For Ta5NbN3 (Cm), the question is what biaxial strain in the (001) plane gives a mean nearest-neighbour distance of 2.152 Å, within 0.001 Å. Runs at different settings were calculated in MACE with MACE-MPA-0. Only a fixed set of settings is available for the runs, namely -1, 0, +1 and +2 %.

The first run, at 0 %, gives 2.159 Å.

At this stage the value is too high. Since stretching a crystal usually moves its atoms apart, the search moved to −1 %, and the calculation there gave 2.152 Å. With this value inside the tolerance, the search is finished.